We want to find which of 9 crystals of space group I4/mmm that contain silver has a maximum zone-centre phonon frequency without LO shift of 158.3 cm⁻¹, within 20.0 cm⁻¹. We calculate the maximum zone-centre phonon frequency without LO shift for one candidate at a time with PBEsol in the unnamed code.

Earlier calculations give the volume per atom of each candidate, as listed below.

```
candidate   volume per atom (Å³)
AgAuSn                     19.72
AgRu3                      14.04
AgSn3                      23.89
YAg2B2C                    13.35
Ag5BrCl4                   20.78
Ni4AgSn2Sb                 16.75
Li4AgF5                    10.54
Hf2Ag                      19.92
NiCu2Ag                    12.39
```

Earlier results for crystals of space group I4/mmm that contain silver show that those with a larger volume per atom mostly have a lower maximum zone-centre phonon frequency without LO shift. I use this to guide the choice.

1. For the first candidate, NiCu2Ag, we obtain 249.1 cm⁻¹.
2. Since the last value is too high, the next candidate is YAg2B2C, with a larger volume per atom of 13.35 Å³. We obtain 1447.2 cm⁻¹.
3. Against the rule of thumb, YAg2B2C takes us further from the target. The volume per atom alone does not decide the outcome, and we go on. With the result above the target, we turn to a larger volume per atom. The candidate AgSn3 has a volume per atom of 23.89 Å³ and gives 124.8 cm⁻¹.
4. To raise the result, we look for a crystal with a smaller volume per atom. Hf2Ag, at 19.92 Å³, gives 160.5 cm⁻¹.

This matches 158.3 cm⁻¹ within the tolerance, so the search ends here after four runs.